**Finding the pressure that gives LaAgO3 (cubic perovskite) a chosen density**

The task is to find the pressure at which LaAgO3 (cubic perovskite) has a density of 7.906 g/cm³, give or take 0.030 g/cm³. We use rSCAN in VASP and try one setting after another. Only 0, 5, 10 and 15 GPa are available as settings for the runs, and any answer must be chosen from among them.

A first run at 0 GPa gives us 7.342 g/cm³. Since the result so far is too low and since pressure raises the density, the sensible next step is 10 GPa. Running it gives 7.739 g/cm³. From a linear estimate based on the latest two runs, the target should be reached at about 14.2 GPa. We choose 15 GPa as the nearest setting and obtain 7.915 g/cm³. That result is close enough to the target, 7.906 g/cm³, and the search ends after three runs.